The question is at which biaxial strain in its plane the mean nearest-neighbour distance of Ta2PdS6 (single layer) comes to 2.397 Å to within 0.001 Å. It is answered by calculations with LDA in VASP. Only the settings 0, +0.8, +1.6 and +3.2 % are available for the calculations.

First setting: 0 %. Result: 2.379 Å. The current result is too low. It is known that stretching a crystal usually moves its atoms apart, so the search moves to +0.8 %, where the value is 2.383 Å.

On a linear estimate the target lies at about +3.60 %. Of the settings available, +3.2 % is nearest. It gives 2.397 Å. With this result inside the tolerance, the search is concluded.

All calculations performed are summarised in the following table, in chronological order.

| strain (%) | mean nearest-neighbour distance (Å) |
|---|---|
| 0 | 2.379 |
| 0.8 | 2.383 |
| 3.2 | 2.397 |